Target: a lattice parameter c of 4.6591 Å for Ge3C2 (Imm2), with a tolerance of 0.0100 Å. We vary the share of Ge replaced by Si and calculate each case with r2SCAN in VASP. The available runs are at 0, 16.7, 66.7, 83.3 and 100 % only.

We start at 16.7 % and get 4.7250 Å. That is too high. One run does not tell us which way to go, so we try 0 % next and get 4.7828 Å.

We stepped the wrong way, so we turn around to 83.3 %. The result is 4.5919 Å. A linear estimate through the last two runs points to about 54 %. We run the nearest setting, 66.7 %, and obtain 4.6541 Å. That is within the tolerance, so the search stops here.